Searching crystals that contain barium for a given volume per atom

The search covers 11 crystals that contain barium. Goal: a volume per atom of 17.66 Å³, within 0.60 Å³. Each candidate is run separately with PBE in Quantum ESPRESSO. Known in advance, the mean atomic mass of each candidate is listed below:

| candidate | structure | mean atomic mass (u) |
|---|---|---|
| BaHfZn2 | P4/mmm | 111.65 |
| BaPbP | P-6m2 | 125.17 |
| BaO | rock salt | 76.66 |
| BaSrMnSnO6 | P3m1 | 49.46 |
| Ba2PbO4 | I4/mmm | 77.98 |
| Ba2NbRuO6 | Fm-3m | 56.46 |
| Ba6TeCN2 | P-6m2 | 99.16 |
| Ba3GaPO7 | P6_3mc | 52.06 |
| BaH2 | fluorite | 46.45 |
| BaSc2B2O7 | R32 | 30.07 |
| BaMn2As2 | I4/mmm | 79.41 |

The choice rests on earlier results for crystals that contain barium. There, the volume per atom is mostly larger where the mean atomic mass is higher.

Starting with Ba6TeCN2 gives 31.37 Å³. Too high. A crystal with a lower mean atomic mass comes next: BaSc2B2O7, at 30.07 u. It gives 17.96 Å³. Done in two runs: this crystal is the one that was looked for.